Calculations with r2SCAN in the unnamed plane-wave code, carried out for one candidate at a time, are used to find which of 10 crystals of space group Cm that contain arsenic has a volume per atom of 27.7 Å³ within 0.4 Å³. The table below lists the candidates together with their known mean atomic mass.

<table>
<tr><th>candidate</th><th>mean atomic mass (u)</th></tr>
<tr><td>Sn5SbAs6</td><td>97.1</td></tr>
<tr><td>AlGa2InSbAs3</td><td>78.5</td></tr>
<tr><td>Nb8As3P5</td><td>70.2</td></tr>
<tr><td>Ga5As4P</td><td>67.9</td></tr>
<tr><td>Al2GaAsP2</td><td>43.4</td></tr>
<tr><td>Al2In3SbAs4</td><td>82.0</td></tr>
<tr><td>Al2B4Sb2AsP3</td><td>42.4</td></tr>
<tr><td>In6As5P</td><td>91.2</td></tr>
<tr><td>In4As2PN</td><td>81.8</td></tr>
<tr><td>GaIn3As4</td><td>89.2</td></tr>
</table>

The choice of candidates rests on a trend seen in earlier results for crystals of space group Cm that contain arsenic, where a higher mean atomic mass mostly comes with a larger volume per atom. The search begins with Ga5As4P, whose volume per atom comes out as 22.2 Å³. This is too low, so a crystal with a higher mean atomic mass is taken next: In6As5P, whose mean atomic mass is 91.2 u. It gives 28.0 Å³. With its result inside the tolerance, this crystal is the one sought, and no further candidates are examined.